### How the pressure sets the lattice parameter b of VCuCl2F (P2/m)

Here we want to know what pressure brings the lattice parameter b of VCuCl2F (P2/m) to 6.5686 Å, within a tolerance of 0.0100 Å. Each step is a calculation with r2SCAN using VASP. You cannot pick any value you like here. Runs are possible at 0, 1.5, 3, 4.5 and 6 GPa, and at no other settings.

As a first run, we take 0 GPa. This gives 6.8336 Å. So far the value is too high. Since pressure usually shortens the lattice parameters, the next setting should lie on the side this points to, so we try 1.5 GPa. It gives 6.7592 Å. Next, we draw a straight line through the last two points. It meets the target near 5.3 GPa, so we run at 6 GPa, the closest setting, and get 6.5706 Å. That is within the tolerance of the target, so the search is finished.